## The formation energy of crystals that contain caesium: a screening study

Calculations with PBE in the unnamed code are made one candidate at a time to find which of 11 crystals that contain caesium has a formation energy of −2.669 eV/atom, within 0.090 eV/atom. The table lists the volume per atom of the candidates, as obtained in earlier calculations.

```
candidate            volume per atom (Å³)
CsLuTi2O6 (Amm2)                   13.600
Cs7K5In2As6 (Pm)                   42.245
Cs4NbPtF12 (P-3m1)                 21.476
Cs3K9In2As6 (Pm)                   36.494
Cs3La3Si2Br4 (Cc)                  41.994
CsInBrF2 (Imm2)                    28.278
Cs2CdMoF6 (Fm-3m)                  25.006
CsRbHgPdI6 (P4/nmm)                44.599
Cs2HgPdCl6 (I4/mmm)                32.225
CsYAg8 (C2/m)                      28.177
CsLiAuCl3 (Ama2)                   31.415
```

Earlier results for crystals that contain caesium show that a larger volume per atom mostly comes with a higher formation energy. This trend guides the choice of candidates.

The search starts with CsLiAuCl3, which gives −1.328 eV/atom. The result is too high. The next candidate, Cs4NbPtF12, has a smaller volume per atom (21.476 Å³) and gives −2.607 eV/atom. This matches the target within the tolerance, so this crystal is the one sought.